### Biaxial strain in its plane needed for a chosen mean nearest-neighbour distance in TaNbSb2S8 (single layer)

For TaNbSb2S8 (single layer), we look for the biaxial strain in its plane that brings the mean nearest-neighbour distance to 2.4718 Å, to within 0.0004 Å, using PET-OMAD-S calculations in UPET. Runs can be done only at -1, -0.5, 0, +0.5 and +1 %, and at no other settings.

Run one is at 0 % and comes out at 2.4764 Å. So far the result is too high, and stretching a crystal usually moves its atoms apart. That points to -1 %, and the run there gives 2.4720 Å. This is close enough to 2.4718 Å, and the search ends.